Using PBEsol in GPAW 26.7.0, the electron affinity was calculated for one candidate at a time, to find which of 11 films that contain aluminium reaches 4.18 eV, within 0.05 eV. Structures were relaxed with r2SCAN first, and the properties were then calculated on those fixed structures with a different method.

The band gap of each candidate is known from earlier calculations and listed below.

```
candidate       crystal structure    film  band gap (eV)
AlGaInP3(010)                  Cm   5.9 Å           0.60
AlIn2Sb3(010)                Imm2  13.6 Å           0.80
Al3Ga2P5(010)                  Cm   3.9 Å           2.16
AlGa3As3P(010)                 Cm   7.9 Å           1.11
AlGaIn2P4(010)                 Cm  10.1 Å           1.05
Al3SbPN(010)                   Cm   3.6 Å           1.78
AlGa2P3(100)                   C2   5.8 Å           0.50
AlP(11-20)               wurtzite  15.4 Å           1.84
Al2GaSb3(010)                Imm2  13.1 Å           0.61
AlInAsP(11-20)               P3m1   6.2 Å           1.15
InAlN2(11-20)                P3m1   8.3 Å           0.82
```

Within films that contain aluminium, the band gap and the electron affinity have mostly moved in opposite directions in earlier results: a larger band gap, a smaller electron affinity. That helps decide where to look.

1. Starting with AlGaInP3(010), the calculated electron affinity is 4.83 eV.
2. Since the value is too high, the next candidate should have a larger band gap. That is AlGa3As3P(010), at 1.11 eV, and it yields 4.02 eV.
3. A linear estimate from the last two results points to a band gap near 1.01 eV. The closest remaining candidate is AlGaIn2P4(010), at 1.05 eV, which yields 4.33 eV.

Result: none. Judging by the results so far and the search rule, the band gap of the wanted crystal should be between 1.05 eV and 1.11 eV. No candidate left to try has a band gap in that range. The best result, 4.33 eV, belongs to AlGaIn2P4(010).